For CoMo2 (fluorite), the pressure is varied until the mean nearest-neighbour distance equals 2.4728 Å within 0.0030 Å. Each run uses rev-vdW-DF2 in CP2K. Only the settings 0, 4, 8 and 16 GPa are accessible to the calculations.

The first run, at 8 GPa, gives 2.4430 Å. 0 GPa is chosen next because the value so far is too low and pressure usually brings the atoms closer together. It gives 2.4708 Å. This is within the tolerance of the target, and the search stops after two runs.